# The ionisation energy across films that contain molybdenum and how to locate a target value

Here we search 9 films that contain molybdenum for an ionisation energy of 7.26 eV within 0.10 eV. We run PBEsol calculations in VASP, one candidate after the other.

From earlier calculations we already know the band gap of every candidate. These values are collected in the following table.

| candidate | crystal structure | film | band gap (eV) |
|---|---|---|---|
| NaMoO3F(010) | P2_1/m | 7.4 Å | 3.2 |
| MoPbO4(001) | I4_1/a | 9.0 Å | 2.4 |
| ReMoTe2S2(110) | Imm2 | 10.0 Å | 0.2 |
| RbMo3Te3(0001) | P6_3/m | 9.1 Å | 0.2 |
| TlMo3Te3(0001) | P6_3/m | 9.1 Å | 0.2 |
| HfMoO5(100) | Pmn2_1 | 7.7 Å | 2.1 |
| Ta2WMoN4(010) | Cm | 6.1 Å | 0.2 |
| TiMoN2O2(001) | C2/m | 6.3 Å | 1.3 |
| HfMoN2O2(001) | C2/m | 13.0 Å | 1.3 |

Earlier results for films that contain molybdenum suggest a trend: a larger band gap usually comes with a higher ionisation energy. The choice of candidates follows this trend.

1. The first candidate is TlMo3Te3(0001), and its ionisation energy comes out as 4.52 eV.
2. That is too low, so we turn to a crystal with a larger band gap: NaMoO3F(010), with 3.2 eV. It gives 8.08 eV.
3. Fitting a straight line through the last two points, we aim for a band gap of about 2.5 eV. That leads us to MoPbO4(001) (2.4 eV), which gives 6.90 eV.

After three runs, the search ends without a match. The results so far, together with the rule that guided the search, place the wanted crystal at a band gap between 2.4 eV and 3.2 eV, but none of the untried candidates falls in that range. The closest result was that of MoPbO4(001), at 6.90 eV.